The question addressed is at which pressure the density of Cu3Pt (Cu3Au type) comes to 12.97 g/cm³, within 0.01 g/cm³. It is answered with PBEsol calculations in GPAW. Runs are restricted to 0, 1.5, 3 and 4.5 GPa.

At 3 GPa, a value of 13.07 g/cm³ is obtained in the first run. The value obtained so far is too high. Since pressure raises the density, 1.5 GPa was run next, and 12.97 g/cm³ was obtained. This lies within the tolerance of the target, and the search is stopped here.